**The pressure at which PtReSe4 (P3m1) attains a given mean nearest-neighbour distance**

The task is to find the pressure that brings the mean nearest-neighbour distance of PtReSe4 (P3m1) to 2.5129 Å, within 0.0009 Å, with rev-vdW-DF2 calculations in VASP. Calculations are available only at 0, 1.5, 3 and 4.5 GPa.

A first calculation at 0 GPa gives 2.5311 Å. Since pressure usually brings the atoms closer together and the present value is too high, 3 GPa is the natural next setting. It yields 2.5187 Å. A linear estimate from the last two runs puts the target near 4.4 GPa. The closest setting available is 4.5 GPa, which gives 2.5131 Å. This lies within the tolerance, and the search ends after three runs.